Problem: at which biaxial strain in the (11-20) plane does the volume per atom of TiTa2C3 (P-3m1) reach 10.59 Å³, within 0.02 Å³? We answer this with calculations using PBE in SIESTA. The allowed settings are -2.25, -1.5, -0.75 and 0 %, and no others.

We begin at 0 %. The result is 10.93 Å³. The value so far is too high. We know that stretching a crystal usually gives it more volume. This tells us which side to search. The next setting is -0.75 %, and it gives 10.81 Å³.

From the last two points, a straight line predicts the target at roughly -2.13 %. We choose -2.25 %, which is closest. The result is 10.58 Å³. The tolerance is met. The search took three runs.